Calculations with PBE in CP2K 2026.2 are used to find out at which biaxial strain in the (11-20) plane the volume per atom of Al2AsP (R3m) equals 22.703 Å³, within 0.040 Å³. Only the following settings are available for runs: 0, +0.75, +1.5 and +2.25 %.

Starting at 0 %, we find 22.205 Å³. Our current result is too low. We know that stretching a crystal usually gives it more volume, and this tells us to move to +0.75 %. There the value is 22.446 Å³. A straight line through the last two runs reaches the target at about +1.55 %. The nearest available setting is +1.5 %, which gives 22.693 Å³. We have reached the target of 22.703 Å³ within the tolerance, which ends the search.